# PdTe2 (Pa-3): determination of the thickness of a film with (001) faces required for a specified mean nearest-neighbour distance

The task is to find the thickness of a film with (001) faces at which the mean nearest-neighbour distance of PdTe2 (Pa-3) reaches 2.7261 Å, to within 0.0010 Å. Calculations with MACE-MPA-0 in MACE are used to answer it. Only the settings 6.8, 10.2, 13.5 and 16.9 Å are available for calculation.

The first run, at 10.2 Å, gives 2.7197 Å.

The value is below the target. With only one point the direction is unknown, so we tried 13.5 Å, which gives 2.7261 Å. The result is within tolerance of the target of 2.7261 Å, and the search closes here.